## Finding the share of In replaced by Ga at which In2O3 (R-3c) reaches a target lattice parameter c

In this protocol the share of In replaced by Ga is varied until the lattice parameter c of In2O3 (R-3c), calculated with PBEsol in VASP, matches 13.550 Å within 0.050 Å. Only the settings 0, 25, 50, 75 and 100 % are admissible in the runs, which means that the search proceeds over these values alone.

Starting at 0 %, we obtain 14.550 Å.

The extreme setting used in the first run produced a value that was too high, which leaves only one side of the range open. The run with 25 % follows and gives 14.229 Å.

Drawing a straight line through the two most recent results, we estimate that the target is reached near 78 %. We therefore run at 75 %, the closest available setting, and obtain 13.700 Å.

Fitting a straight line to the last two results suggests a setting of about 89 %. The run at 100 %, which is closest to this estimate, gives 13.459 Å.

Since 75 % and 100 % are adjacent settings whose results bracket the target of 13.550 Å, and neither result falls within the tolerance, the search closes without success. The best available choice is 100 %, at 13.459 Å, and the straight line joining the two results meets the target at about 91 %.